Which of these 8 crystals of space group P2/m that contain iodine has a minimum direct gap of 1.862 eV, within 0.040 eV? Each candidate is calculated in turn, with PBE+D3(BJ) in VASP 6.6.1.

Each candidate has a known formation energy from earlier work. The values are these:

<table>
<tr><th>candidate</th><th>formation energy (eV/atom)</th></tr>
<tr><td>Ga2Te2ICl</td><td>-0.63</td></tr>
<tr><td>SnPbI4</td><td>-0.88</td></tr>
<tr><td>LiInI2Br2</td><td>-1.17</td></tr>
<tr><td>InAgI4</td><td>-0.67</td></tr>
<tr><td>MgZnI4</td><td>-1.06</td></tr>
<tr><td>MgPb3I8</td><td>-1.03</td></tr>
<tr><td>CaCdI4</td><td>-1.39</td></tr>
<tr><td>SnPb3I8</td><td>-0.90</td></tr>
</table>

Among crystals of space group P2/m that contain iodine, earlier results link the two properties. When the formation energy is higher, the minimum direct gap is mostly smaller. The choice follows this.

Start with Ga2Te2ICl. Result: 1.504 eV. The last result is too low. So a crystal with a lower formation energy is next: SnPbI4, with -0.88 eV/atom. It gives 1.876 eV. The result is within the tolerance. The search ends with this crystal.